Question: what strain along [001] under uniaxial stress gives Si2GeC (Cmm2) a volume per atom of 15.199 Å³, within 0.010 Å³? Runs at several settings with r2SCAN in VASP answer it. Possible runs are restricted to the settings 0, +1, +2 and +3 %.

We start at 0 % and obtain 15.043 Å³. Current value: too low. Because stretching a crystal usually gives it more volume, the search moves toward +2 %. Result: 15.194 Å³. That is close enough to the target 15.199 Å³, and the search ends after two runs.